Search among crystals that contain nitrogen for a target effective electron mass

A crystal with an effective electron mass of 0.68 mₑ, within 0.02 mₑ, is sought among 17 crystals that contain nitrogen. One candidate at a time is calculated with PBEsol in SIESTA. We list the band gap of the candidates in the table below. The values are taken from earlier calculations.

```
candidate,structure,band gap (eV)
YInN2,P3m1,0.5
Li4BrN,R-3m,1.8
Mg3Zn3N4,P2/m,1.0
Cd2HgC3N6,C2/m,1.5
ScAl2InN4,Pm,2.1
SiGeSn4N8,Pm,0.9
Zr2SiN4,I-42d,1.2
Ga2InBN4,Cm,1.1
MgGaInSnN4,Pm,0.5
Y2ScInN4,C2/m,0.8
InBN2,P-4m2,0.9
Si3N4,P31c,4.5
YScAlGaN4,Cm,1.0
Y4Sc2GaInN8,Cm,0.7
YSc2InN4,I-4m2,0.6
Mg2SiSnN4,Ama2,0.9
SiGeSnN4,I2_12_12_1,1.7
```

Among crystals that contain nitrogen, a larger band gap mostly goes with a larger effective electron mass. This is known from earlier results. We use it to choose the next candidate.

The first calculation, for Y4Sc2GaInN8, gives 0.30 mₑ.

This result is too low, so the next candidate should have a larger band gap. It is ScAl2InN4, with a band gap of 2.1 eV, and gives 0.26 mₑ.

ScAl2InN4 does not follow the rule of thumb, as its result moved away from the target. Other factors besides the band gap play a role. Since the value is too low, Si3N4 is taken next for its larger band gap of 4.5 eV. The result is 0.67 mₑ.

The result agrees with the target of 0.68 mₑ within the tolerance. This crystal is the one looked for.